# Finding the biaxial strain in the (001) plane at which TaNbC (P2/m) has the required in-plane stress

At which biaxial strain in the (001) plane does the in-plane stress of TaNbC (P2/m) reach −2.42 GPa, within 0.50 GPa? This is answered with PBEsol calculations in GPAW. Calculations can be carried out only at the following settings: -1, -0.5, +0.5 and +1 %.

At +0.5 %, the first run gives 2.39 GPa. Physically, more stretching needs more tensile stress. The value so far being too high, the next run uses −0.5 % and produces −2.48 GPa. This meets the target of −2.42 GPa within the tolerance, and no further runs are needed after two runs. Between the runs, interpolation puts the point of exactly −2.42 GPa at about −0.488 %.